For Zr3HfWC5 (R3m) I looked for the strain along [11-20] under uniaxial stress that gives a uniaxial stress of 10.201 GPa, accepting a deviation of up to 1.000 GPa. The calculations were done with PET-OMAD-S in UPET 0.3.1. Runs are available only at -3, -1.5, +1.5 and +3 %.

A first calculation at -1.5 % yields -5.984 GPa. The value so far is too low. Since more stretching needs more tensile stress, I moved to +3 %, which gave 10.442 GPa. The result is within tolerance of the target, so no further runs are needed. Total: two runs. If I interpolate between the runs, 10.201 GPa itself would fall at about +2.93 %.